Which of 14 crystals of four elements has a formation energy of −0.7998 eV/atom, within 0.1000 eV/atom? The formation energy is calculated for one candidate at a time with LDA in GPAW. As a starting point, the table below gives the volume per atom of each candidate, taken from earlier calculations.

| candidate | volume per atom (Å³) |
|---|---|
| Y3Al3Ni2Pd (P-6) | 17.6 |
| HfTi2VO8 (P2) | 11.5 |
| KTi2BiO6 (Fm-3m) | 11.4 |
| Zn2HgSeS2 (P3m1) | 21.3 |
| KTlH4N2 (Pm) | 12.3 |
| BaSrTi2O6 (P4/mmm) | 11.9 |
| Re2TeSeS2 (P3m1) | 18.8 |
| GaSbTeSe2 (R3m) | 24.4 |
| CaMoS2Cl (I-4m2) | 22.6 |
| Au2HgSiTe4 (I-42m) | 29.3 |
| CoNiIrMo (Pmmm) | 12.1 |
| Ti3NbAl2C2 (P-3m1) | 13.5 |
| TiMnPb2O6 (P4/mmm) | 11.3 |
| BaCaHf2O6 (Amm2) | 13.7 |

In crystals of four elements, as earlier results show, those with a larger volume per atom mostly also have a higher formation energy. The search is directed accordingly.

The first candidate is KTi2BiO6, with a formation energy of −2.6905 eV/atom. Since the result is too low, the next candidate should have a larger volume per atom. We choose Re2TeSeS2, with 18.8 Å³, and obtain −0.2089 eV/atom. From the last two results, a linear estimate suggests a volume per atom of about 17.0 Å³. We therefore calculate Y3Al3Ni2Pd, whose volume per atom of 17.6 Å³ is the closest left, and obtain −0.7363 eV/atom. The search thus ends with this crystal, which meets the target within the tolerance.